# Finding the strain along [0001] under uniaxial stress that gives W4MoN5 (P-6m2) a chosen mean nearest-neighbour distance

Calculations with PBEsol in CP2K are used to answer one question: at which strain along [0001] under uniaxial stress does W4MoN5 (P-6m2) reach a mean nearest-neighbour distance of 2.179 Å, within 0.001 Å? Not every setting can be computed. The runs are limited to 0, +1, +2 and +3 %.

The search begins at 0 %, and this run gives 2.166 Å.

Here the result is too low. Since stretching a crystal usually moves its atoms apart, we can tell where to look rather than guess. The next run uses +2 %, and it yields 2.175 Å.

A linear estimate from the last two runs puts the target at about +2.9 %. The closest setting we can use is +3 %, and it gives 2.179 Å.

That is close enough to 2.179 Å, and we can stop here.